**Setting biaxial strain in the (0001) plane to reach a given maximum atomic spin moment in TiMnO3 (R3c)**

At which biaxial strain in the (0001) plane does TiMnO3 (R3c) have a maximum atomic spin moment of 3.933 μB, within 0.007 μB? To be answered by PBEsol calculations in GPAW. Runs are available only at -2.4, -1.6, -0.8 and 0 %.

Start at -1.6 %. Result: 3.983 μB.

High by more than the tolerance. Second point at -2.4 %: 3.930 μB. That meets the tolerance. No further runs needed.